Which of 12 crystals that contain zirconium has a volume per atom of 12.43 Å³, within 0.30 Å³? The volume per atom is calculated with SevenNet-0 in SevenNet, one candidate at a time. The mean atomic mass of every candidate is already known and is listed below.

| candidate | structure | mean atomic mass (u) |
|---|---|---|
| ZrGeO4 | P2_12_12 | 37.98 |
| ZrO2 | fluorite | 41.07 |
| Zr2TiGeO8 | I-4 | 35.91 |
| YZr3HfAlN2 | P3m1 | 74.51 |
| ZrWN | P3m1 | 96.36 |
| ZrGe2SnO6 | I4mm | 45.12 |
| ZrHfCd2O6 | I4/m | 59.05 |
| ZrVSe4 | Pc | 76.34 |
| ZrSi2GeO8 | Pm | 29.00 |
| ZrS | P4/nmm | 61.64 |
| Zr4CN3 | Pm-3m | 52.37 |
| Zr2HfTiO8 | R3m | 44.73 |

For crystals that contain zirconium, earlier results show that mean atomic mass and volume per atom mostly rise together: a higher mean atomic mass usually means a larger volume per atom. The choice follows from this. Our first choice is YZr3HfAlN2, and its volume per atom is 18.15 Å³. The value exceeds the target, which points to a crystal with a lower mean atomic mass. Zr2HfTiO8 has 44.73 u, and its calculation gives 10.78 Å³. From a straight line through the two latest results, we expect the target near a mean atomic mass of 51.40 u. The nearest remaining candidate is Zr4CN3, with 52.37 u, which gives 12.52 Å³. The search is therefore complete after three runs, and this crystal is the answer.